This search sought the share of K replaced by Rb giving K3TaO8 (I-42m) a mean nearest-neighbour distance of 1.866 Å, within 0.001 Å. All runs used PBEsol with Quantum ESPRESSO. Runs were possible only at 0, 33.3, 66.7 and 100 %.

The search started at 33.3 %, which gave 1.846 Å. Since the result was too low and the direction was not yet known, a run at 0 % was added. It returned 1.837 Å. Since the last step had moved away from the target, 66.7 % was tried next, on the opposite side. It returned 1.854 Å. The result moved toward the target but fell short. A run further on, at 100 %, gave 1.866 Å. This was close enough to 1.866 Å to end the search. In total it took four runs.

For reference, each run is listed below in order of execution.

| share replaced (%) | mean nearest-neighbour distance (Å) |
|---|---|
| 33.3 | 1.846 |
| 0 | 1.837 |
| 66.7 | 1.854 |
| 100 | 1.866 |